### Selecting a crystal by maximum zone-centre phonon frequency without LO shift from crystals that contain lead

The task is to find, among 9 crystals that contain lead, one with a maximum zone-centre phonon frequency without LO shift of 217.8 cm⁻¹ within 30.0 cm⁻¹. Candidates are calculated one by one with r2SCAN in the unnamed code.

From earlier calculations, the candidates have the following values of mean nearest-neighbour distance:

```
candidate        mean nearest-neighbour distance (Å)
PbZrO3 (R3m)                                   2.108
Sn5PbTe6 (C2/m)                                3.176
LiPbBO4 (I-4)                                  1.628
PbClF (P4/nmm)                                 2.719
SnPb3S4 (C2/m)                                 2.941
Sn2Pb3S5 (R-3m)                                2.946
MgCdPb2P4 (I-4)                                2.568
Si7PbC8 (P3m1)                                 1.898
SiGePb (C2/m)                                  2.502
```

The search is guided by a trend seen in earlier results for crystals that contain lead: where the mean nearest-neighbour distance is larger, the maximum zone-centre phonon frequency without LO shift is mostly lower. Starting with LiPbBO4, the result is 909.7 cm⁻¹. The result is too high. A crystal with a larger mean nearest-neighbour distance follows, SnPb3S4 at 2.941 Å, and gives 233.7 cm⁻¹. The result lies within the tolerance, so this crystal is the one sought. The search took two runs.